The question is at which biaxial strain in the (100) plane the volume per atom of Cs2SnICl5 (I4mm) reaches 36.5 Å³, within 0.1 Å³. I answered it with PBE calculations in VASP 6.6.1. The settings available to me are -1.5, 0, +1.5 and +3 %, and nothing in between.

I started at +3 %. That gives 38.8 Å³.

Right now the value is too high. Since stretching a crystal usually gives it more volume, I moved to 0 %. The value there is 37.2 Å³.

The linear estimate from the last two runs is about -1.3 %. I used -1.5 %, the closest setting, and got 36.5 Å³.

That result meets the target within the tolerance. No further runs are needed.